The goal is a substitution energy of 2.5 eV, to within 0.3 eV, among 15 point defects in crystals that contain aluminium. Candidates are calculated one after another with MACE-MPA-0+D3(BJ) in MACE.

For every candidate, the change in volume per atom is already available from previous calculations and is listed below.

<table>
<tr><th>candidate</th><th>crystal structure</th><th>defect</th><th>change in volume (%)</th></tr>
<tr><td>AlSe</td><td>P-6m2</td><td>S-doped, cell of 32 atoms</td><td>-0.665</td></tr>
<tr><td>AlGaO3</td><td>C2/m</td><td>Pb-doped, cell of 30 atoms</td><td>5.287</td></tr>
<tr><td>AlAs</td><td>zinc blende</td><td>Ge-doped, cell of 54 atoms</td><td>0.398</td></tr>
<tr><td>RbAlF4</td><td>P4/mbm</td><td>Cd-doped, cell of 24 atoms</td><td>12.490</td></tr>
<tr><td>AlIn3O6</td><td>R3</td><td>Si-doped, cell of 40 atoms</td><td>-0.718</td></tr>
<tr><td>Al3GaIn2N6</td><td>P31m</td><td>Zn-doped, cell of 36 atoms</td><td>-1.268</td></tr>
<tr><td>AlInO3</td><td>R32</td><td>Pb-doped, cell of 40 atoms</td><td>1.141</td></tr>
<tr><td>AlGa4InAs2P4</td><td>Cm</td><td>Si-doped, cell of 36 atoms</td><td>0.556</td></tr>
<tr><td>AlAgS2</td><td>P3m1</td><td>Sn-doped, cell of 36 atoms</td><td>2.179</td></tr>
<tr><td>Al2Ga2PN3</td><td>Pm</td><td>O-doped, cell of 32 atoms</td><td>0.998</td></tr>
<tr><td>Al2O3</td><td>R-3c</td><td>In-doped, cell of 40 atoms</td><td>3.183</td></tr>
<tr><td>AlGa2AsP2</td><td>P3m1</td><td>Si-doped, cell of 24 atoms</td><td>-0.053</td></tr>
<tr><td>Al2SiO5</td><td>P-1</td><td>Ge-doped, cell of 32 atoms</td><td>0.791</td></tr>
<tr><td>GaAlAs2</td><td>P3m1</td><td>Pb-doped, cell of 48 atoms</td><td>1.046</td></tr>
<tr><td>Al3As2P</td><td>I-4m2</td><td>Ga-doped, cell of 30 atoms</td><td>0.024</td></tr>
</table>

Earlier results for point defects in crystals that contain aluminium show that those with a larger change in volume per atom mostly have a higher substitution energy. This guides the choice of candidates.

The calculation for In-doped Al2O3, the first candidate, yields 4.9 eV.

The value exceeds the target, so the next candidate has a smaller change in volume per atom. Ga-doped Al3As2P, at 0.024 %, gives 0.2 eV.

A straight line through the last two results gives a target change in volume per atom of about 1.570 %. Pb-doped AlInO3, at 1.141 %, is the closest one left and yields 2.6 eV.

That is the crystal sought. Search complete after three runs.